In this exercise we look among 11 crystals of space group Cmcm for one with a density of 5.52 g/cm³, within 0.20 g/cm³. The density is calculated for one candidate at a time with PBE in the unnamed code.

Below you find the mean atomic mass of each candidate, taken as known before the search starts.

| candidate | mean atomic mass (u) |
|---|---|
| BiTe3 | 147.9 |
| As | 74.9 |
| ZnW | 124.6 |
| AgCl | 71.7 |
| Cr | 52.0 |
| AlO2 | 19.7 |
| Ga | 69.7 |
| ZrSi2 | 49.1 |
| BaZr2O5 | 50.0 |
| K | 39.1 |
| Be2S | 16.7 |

Among crystals of space group Cmcm, earlier results show that the density is mostly higher when the mean atomic mass is higher, which gives us a sensible order in which to test the candidates.

The first candidate is BiTe3, and the calculation gives 7.20 g/cm³. Too high. A crystal with a lower mean atomic mass should bring us closer, so we try As with 74.9 u, which gives 5.43 g/cm³. This is the crystal we wanted, found after two runs.